Problem: at which pressure does the lattice parameter a of K2ZrZnO4 (F-43m) reach 8.72 Å, to within 0.01 Å? This is answered by calculations with PBE in VASP 6.6.1. Only 0, 1.5, 3 and 6 GPa may be used as settings for the runs.

Run 1 at 1.5 GPa: 8.90 Å.

The value so far is too high. Since pressure usually shortens the lattice parameters, the next setting to try is 6 GPa, which gives 8.72 Å. The result agrees with the target of 8.72 Å within the tolerance, so no further runs are needed.